Solution: picking one of the films with (11-20) faces that contain oxygen with a set ionisation energy

From 13 films with (11-20) faces that contain oxygen, find one with an ionisation energy of 5.320 eV, to within 0.100 eV. Candidates are calculated singly with PBE in GPAW 26.7.0.

From earlier calculations, the candidates have the mean nearest-neighbour distances shown in the table.

| candidate | crystal structure | film | mean nearest-neighbour distance (Å) |
|---|---|---|---|
| InCuO2(11-20) | R3m | 5.2 Å | 1.9602 |
| MnZnSO(11-20) | P3m1 | 3.6 Å | 2.0044 |
| AlAgO2(11-20) | R-3m | 5.8 Å | 1.8897 |
| MgZn2CdO4(11-20) | P3m1 | 5.0 Å | 1.9494 |
| LaAuO2(11-20) | R-3m | 7.8 Å | 2.1006 |
| CrAuO2(11-20) | R-3m | 4.6 Å | 1.9694 |
| ZnGeO3(11-20) | R-3 | 5.0 Å | 1.8803 |
| Na2TaNbO6(11-20) | R-3 | 8.3 Å | 1.9959 |
| LaTiTaO6(11-20) | P312 | 10.5 Å | 1.9670 |
| Ba2SO(11-20) | P3m1 | 9.2 Å | 2.6135 |
| PbAs2O6(11-20) | P-31m | 10.0 Å | 1.8875 |
| RbClO3(11-20) | R3m | 6.1 Å | 1.7989 |
| SrMoGeO6(11-20) | P312 | 5.2 Å | 1.8435 |

To choose the next candidate, use the trend seen earlier for films with (11-20) faces that contain oxygen: those with a larger mean nearest-neighbour distance mostly have a lower ionisation energy.

Starting with PbAs2O6(11-20), the result is 7.269 eV. That is too high, so a crystal with a larger mean nearest-neighbour distance comes next: LaAuO2(11-20), with a mean nearest-neighbour distance of 2.1006 Å. It gives 4.360 eV. Next comes MnZnSO(11-20), whose mean nearest-neighbour distance of 2.0044 Å is nearest to 2.0303 Å, where a straight line through the last two results reaches the target. It gives 4.064 eV. Contrary to expectation, the value for MnZnSO(11-20) lies further from the target. Clearly more than mean nearest-neighbour distance matters, so the search goes on. Since the value is too low, the search moves to a smaller mean nearest-neighbour distance. The choice is AlAgO2(11-20) (1.8897 Å), which gives 5.339 eV. Here the crystal meets the target of 5.320 eV, and no further candidates need checking.